# Target elastic constant C12: a search among crystals that contain sodium

Among 11 crystals that contain sodium, we want one whose elastic constant C12 is 12 GPa, within 3 GPa. The elastic constant C12 is calculated for each candidate in turn, with PBE in Quantum ESPRESSO 7.5. Here is the formation energy of each candidate, taken from earlier calculations:

| candidate | formation energy (eV/atom) |
|---|---|
| NaBr (rock salt) | −1.656 |
| NaH (rock salt) | −0.192 |
| NaLaO2 (I4_1/amd) | −2.661 |
| NaLaPI (P4/mmm) | −1.242 |
| NaNbO2 (P6_3/mmc) | −2.229 |
| NaSbF4 (R-3m) | −2.398 |
| Na2LiAlF6 (Fm-3m) | −3.127 |
| Na3Bi (Fm-3m) | −0.370 |
| NaBiF4 (R-3m) | −2.519 |
| NaHF2 (R-3m) | −2.254 |
| NaLuO2 (I4_1/amd) | −2.861 |

Earlier results for crystals that contain sodium show that a higher formation energy mostly goes with a lower elastic constant C12. We use that to guide the choice. Starting with Na3Bi, we get an elastic constant C12 of 18 GPa. Above target, so on to NaH, where the formation energy is higher (−0.192 eV/atom). It gives 13 GPa. This is the crystal we were looking for, so the search stops after two runs.